At which pressure does the lattice parameter c of CuScO2 (R-3m) reach 17.47 Å, within 0.01 Å? This is answered by calculations with rigid-ion Morse in LAMMPS. Runs can be carried out at 0, 2.5, 5 and 7.5 GPa, and at no other setting.

The search starts at 7.5 GPa. The result there is 17.41 Å. The current value is too low, and pressure usually shortens the lattice parameters. Accordingly, 5 GPa is chosen next. It gives 17.44 Å. A straight line through the last two runs reaches the target at about 2.5 GPa. The nearest available setting is 2.5 GPa, which gives 17.47 Å. This is within the tolerance, so the search ends.